## Finding a target maximum zone-centre phonon frequency without LO shift among crystals that contain germanium

To find, among 12 crystals that contain germanium, the one with a maximum zone-centre phonon frequency without LO shift of 154.33 cm⁻¹, within 30.00 cm⁻¹, I calculated the candidates one by one using PET-OMAD-S in UPET. From earlier calculations, the volume per atom of each candidate is already known, as the table below shows.

```
candidate              volume per atom (Å³)
Ge4SnTe2Se3 (R3m)                      24.5
PdPt3Si2Ge2 (Pm)                       15.4
MgInGe (half-Heusler)                  24.0
W5Si9Ge (Imm2)                         13.5
GeSnS2 (P4/mmm)                        21.4
ZrGeC2 (P3m1)                          14.1
Rb2Ge2Br3Cl3 (P-4m2)                   30.0
PdPtSiGe (Pm)                          15.4
CaHgGeSb2 (P-6m2)                      29.3
Si4Ge5Sn2C (Cm)                        21.1
WSi2GeO8 (P3m1)                        21.5
GeSn2N4 (Pm)                           14.7
```

In earlier results for crystals that contain germanium, the ones with a larger volume per atom mostly have a lower maximum zone-centre phonon frequency without LO shift, so I picked candidates with that in mind.

I started with ZrGeC2, whose maximum zone-centre phonon frequency without LO shift came out at 669.64 cm⁻¹.

Being too high, the result pointed to a crystal with a larger volume per atom. That was MgInGe, at 24.0 Å³, with a result of 173.29 cm⁻¹.

This is therefore the crystal the search was meant to find, reached after two runs.